Searching over the strain along [001] under uniaxial stress for a wanted mean nearest-neighbour distance of HfSeS (P2_1/m)

We vary the strain along [001] under uniaxial stress for HfSeS (P2_1/m). The goal is a mean nearest-neighbour distance of 2.5787 Å, within 0.0006 Å. The calculations use PBE+D3(BJ) in GPAW 26.7.0. Settings in between cannot be run. The allowed settings are -1.6, -0.8, 0, +0.8 and +1.6 %.

At -1.6 %, the first run gives 2.5717 Å. The last result was too low. The next step follows from the fact that stretching a crystal usually moves its atoms apart. We therefore try -0.8 %. The run gives 2.5744 Å. A linear estimate from the last two runs points to about +0.47 %. We take the nearest setting, +0.8 %. The result is 2.5803 Å. Draw a straight line through the last two results. It meets the target near +0.37 %. The closest setting we can use is 0 %, which gives 2.5773 Å. Here the target of 2.5787 Å lies between two neighbouring settings, 0 % and +0.8 %. Neither of their results is within the tolerance. Of the two, 0 % comes closest, at 2.5773 Å. Interpolating linearly, the target would be met at about +0.37 %.